**Finding the biaxial strain in the (001) plane that gives ThGeO4 (I4_1/a) a chosen minimum direct gap**

The question is which biaxial strain in the (001) plane gives ThGeO4 (I4_1/a) a minimum direct gap of 5.65 eV, with a tolerance of 0.02 eV. Runs with HSE03 in VASP settle it. We take the crystal structures from relaxations carried out beforehand with r2SCAN. The setting must come from the list -1.5, -0.75, 0, +0.75 and +1.5 %, as these are the only values at which a run is possible.

At 0 %, the starting point, the calculation yields 5.83 eV. The result lies above the target. Since a single run does not show the direction, we try -0.75 % next and obtain 5.89 eV. A straight line through the last two runs reaches the target at about +2.25 %. The nearest available setting is +1.5 %, and it gives 5.64 eV. This meets the target 5.65 eV within the tolerance and ends the search after three runs.